## Identifying crystals of space group I-4m2 with a target band gap

This study searches 12 crystals of space group I-4m2 for a band gap of 0.629 eV within 0.060 eV. Each candidate is evaluated in turn with r2SCAN+rVV10 as implemented in VASP 6.6.1. Structural relaxation was carried out beforehand at the r2SCAN level. The candidates and their known values of the mean atomic mass are given in the following table.

| candidate | mean atomic mass (u) |
|---|---|
| Ta2Ge2SnC | 106.3 |
| GeSb2Se4 | 90.3 |
| In2GeS4 | 61.5 |
| CdPbSeS | 107.7 |
| Ga2BAsP2 | 47.9 |
| Cd5TeSe2S2 | 91.2 |
| Al2GaSb2P | 66.4 |
| Cd4HgSe5 | 104.5 |
| GeSb2S4 | 63.5 |
| AlB2N3 | 15.1 |
| TlAuSe2 | 139.8 |
| YScIn2N4 | 52.4 |

Among crystals of space group I-4m2, previous calculations show that a higher mean atomic mass generally accompanies a smaller band gap. The selection is informed by this correlation.

GeSb2S4 is calculated first and gives 0.000 eV.

Since the result lies below the target, the next candidate should have a lower mean atomic mass. The choice is Ga2BAsP2 (47.9 u), giving 0.665 eV.

Agreement with 0.629 eV is achieved within the tolerance, identifying this crystal as the one sought.